Calculations with PBEsol in VASP were used to find the biaxial strain in the (0001) plane at which the maximum atomic spin moment of Co7Mo6 (R-3m) is 0.85 μB, within 0.01 μB. Only -0.8, 0, +0.8 and +1.6 % can be run, and nothing in between.

First run, at 0 %: 0.94 μB. The value is above target. To find the direction, a second run at +0.8 % gives 1.02 μB. Fitting a line through the last two results puts the target near -0.90 %. I ran the nearest setting, -0.8 %: 0.85 μB. That is close enough to 0.85 μB to be within the tolerance, so no further runs are needed.